The task is to find, among 16 crystals of space group C2/m, the one with a Young's modulus of 247.73 GPa within 10.00 GPa. Calculations with PET-OMAD-S in UPET treat the candidates one by one. Earlier calculations provide the mean nearest-neighbour distance of every candidate. The table shows these values.

```
candidate      mean nearest-neighbour distance (Å)
TiSn3Te2Se2S4                                 2.58
Na3Sc2InS6                                    2.65
Hf5Nb2N7                                      2.20
Sn4TeSe2S                                     2.95
Y6ScGaN8                                      2.34
Sc4InN5                                       2.21
SnPb5Se2S4                                    2.94
TaP2                                          2.45
TaSb2                                         2.84
BaZnPdAs2                                     2.69
ZrHf2CN2                                      2.25
Zr5Nb2N7                                      2.22
ZrHfAu4                                       2.87
Ti6C5N                                        2.14
YSc5N6                                        2.22
HfTa4C5                                       2.22
```

Among crystals of space group C2/m, a larger mean nearest-neighbour distance mostly goes with a lower Young's modulus, according to earlier results. The search uses this to choose candidates.

Zr5Nb2N7 comes first and gives 326.55 GPa. That is too high, so the next candidate has a larger mean nearest-neighbour distance: TaP2, with a mean nearest-neighbour distance of 2.45 Å. It gives 251.48 GPa. This matches the target of 247.73 GPa, and the search ends after two runs.